At which volume per atom does the pressure of AlN (CsCl type) reach -11.3 GPa, within 4.0 GPa? Calculations with PBE in VASP 6.6.1 answer this. Runs could be performed at 6.686, 7.565, 8.154, 8.421, 8.932 and 9.457 Å³ and at no other settings.

A first calculation at 8.154 Å³ gives 20.9 GPa. The value so far was too high. Since a smaller volume means a higher pressure, the next run moved to 8.421 Å³, which gave 12.3 GPa. A straight line through the last two runs reaches the target at about 9.15 Å³. The nearest available setting is 8.932 Å³, which gives -0.3 GPa. On a straight line through the two latest results, the target falls at about 9.38 Å³, and the run at 9.457 Å³, the nearest available setting, gives -10.3 GPa. Since this is within the tolerance of the target value, the search was complete after four runs.